Finding the pressure that gives HfSi2GeO8 (Pmmm) a chosen lattice parameter a

Using PBEsol in GPAW, we look for the pressure at which HfSi2GeO8 (Pmmm) has a lattice parameter a of 2.82 Å, give or take 0.01 Å. Only the settings 0, 5, 10 and 20 GPa can be used for runs.

The search begins with a run at 0 GPa, which gives 2.87 Å.

So far the result is too high, and pressure usually shortens the lattice parameters. The search therefore moves to 5 GPa, on the side that corrects this, and obtains 2.86 Å.

A linear estimate based on the last two runs points to about 25.0 GPa. At 20 GPa, the closest setting available, we obtain 2.83 Å.

The result is within the tolerance, which ends the search.